A target ionisation energy among films that contain germanium

The search covers 8 films that contain germanium for an ionisation energy of 5.3 eV, within 0.1 eV. Each candidate is run separately with LDA in VASP. The geometries used here were relaxed with HSE06 beforehand. Earlier calculations already provide the band gaps of the candidates, shown here:

```
candidate,crystal structure,film,band gap (eV)
Ca2Ge3O8(110),C2/m,5.1 Å,3.151
ZrGe2O6(10-11),P-31m,12.4 Å,3.175
K2Ge2Pb2O7(10-10),P-3,15.0 Å,2.464
ZnGeO3(100),Pnma,10.1 Å,1.649
GeN2(001),Pa-3,11.7 Å,1.303
HfGeO4(101),I4_1/a,13.2 Å,3.430
SiGeN2O(010),Cc,11.3 Å,2.488
CdGeN2(010),Pna2_1,13.7 Å,0.988
```

For films that contain germanium, earlier results suggest that the ionisation energy is mostly higher where the band gap is larger, so the choice follows the band gap.

ZrGe2O6(10-11) comes first. Its ionisation energy is 7.4 eV.

The result is too high. Next comes GeN2(001), whose band gap is smaller (1.303 eV). It gives 5.3 eV.

This crystal fits the target, so the search stops here.